The aim is to identify, among 15 crystals that contain indium, a crystal whose minimum direct gap is 1.166 eV to within 0.070 eV. Candidates are calculated one after another with LDA using GPAW 26.7.0. Before the present calculations, each structure was relaxed with r2SCAN.

The mean atomic mass, known for all candidates, is given in the table below.

| candidate | mean atomic mass (u) |
|---|---|
| Mg3Sc2Al3InO12 (Cm) | 26 |
| Al3GaIn2As3P3 (Cm) | 58 |
| GaInP2 (P3m1) | 62 |
| ScInAg2S4 (P2/m) | 63 |
| AlInP2 (Pmn2_1) | 51 |
| Al2GaInN4 (Pm) | 37 |
| ScGa2InO6 (P-3m1) | 40 |
| In4TeSe2S (Cm) | 97 |
| LaSc4InN6 (C2/m) | 43 |
| ScGa2In3N6 (C2/m) | 51 |
| InTlSe2 (I4/mcm) | 119 |
| Al5InAs6 (P3m1) | 58 |
| YSc4InN6 (C2/m) | 39 |
| ScGaIn4N6 (P3) | 55 |
| AlInCdTe2S2 (C2) | 82 |

The choice of candidate is guided by earlier results for crystals that contain indium: where the mean atomic mass is higher, the minimum direct gap is mostly smaller.

YSc4InN6 is taken first. Its minimum direct gap comes out as 1.396 eV. The value is above the target. Next comes a crystal with a higher mean atomic mass: LaSc4InN6, at 43 u. Its result is 1.351 eV. To bring the result down, a crystal with a higher mean atomic mass is chosen, namely AlInP2 at 51 u, and it yields 1.390 eV. For AlInP2, the value departed from the target against expectation, which indicates that the mean atomic mass is not the only relevant factor. As the result exceeds the target, the next candidate should have a higher mean atomic mass. Al3GaIn2As3P3, with 58 u, yields 1.150 eV. Al3GaIn2As3P3 gives 1.150 eV, which meets the target of 1.166 eV, after four runs.